For W2SeS3 (Cm), we look for the biaxial strain in the (100) plane at which the density comes to 8.59 g/cm³, allowing a deviation of 0.02 g/cm³. Each run uses PBE+D3(BJ) in the unnamed plane-wave code. Calculations are available only at the following settings: -2, -1, 0, +1 and +2 %.

We begin at -1 % and obtain 8.46 g/cm³. The value so far is too low. Because stretching a crystal usually lowers its density, the next setting should lie on the side this indicates, so we try -2 %. It gives 8.58 g/cm³. Since this result is within the tolerance of the target, no further run is needed.